## Finding the share of Y replaced by Hf at which Y (hcp) reaches a target lattice parameter c

This section seeks the share of Y replaced by Hf that brings the lattice parameter c of Y (hcp) to 5.374 Å, within 0.030 Å. The calculations are done with PBEsol in GPAW. Within this work, runs are possible at 0, 25, 50, 75 and 100 % and at no other settings.

Starting at 50 %, the calculation gives 5.242 Å.
Since the value is too low and one run alone cannot show the direction, a second run follows at 0 %, giving 5.577 Å.
From a straight line through the last two points, about 30 % should reach the target. Running at the nearest setting, 25 %, gives 5.393 Å.
Here the tolerance is met, and the search stops after three runs in total.

The table below lists all runs described above, in the order in which they were carried out.

| share replaced (%) | c (Å) |
|---|---|
| 50 | 5.242 |
| 0 | 5.577 |
| 25 | 5.393 |